The target was a minimum direct gap of 3.040 eV for SnO2 (P4_2/mnm), within 0.020 eV, reached by varying the thickness of a film with (100) faces. The calculations used HSE06@PBE in GPAW. Before these calculations, the structures were relaxed with PBEsol. Runs were possible only at 4.8, 7.2, 9.5 and 11.9 Å.

At 7.2 Å, the first run gave 3.299 eV. Since the result was too high and the direction was not yet known, a run at 4.8 Å was added. It returned 3.428 eV. The direction was wrong, so the search turned to 11.9 Å, which gave 3.054 eV. That met the target of 3.040 eV within the tolerance, which closed the search.